A target volume per atom of 11.62 Å³ for Ti2MnCdO6 (R3), within 0.01 Å³, is approached by varying the biaxial strain in the (0001) plane, with each run computed using PBE in Quantum ESPRESSO 7.5. The accessible settings were limited to -0.75, 0, +0.75 and +1.5 %, and no intermediate values were considered.

The search is started at 0 %, where 11.52 Å³ is obtained. The current value was too low. Given that stretching a crystal usually gives it more volume, a run at +1.5 % was carried out, and 11.71 Å³ was found.

The target is estimated at roughly +0.79 % by a straight line through the last two points. The calculation is performed at the nearest available setting, +0.75 %, giving 11.61 Å³. The result falls within the tolerance, and the search was terminated at this point.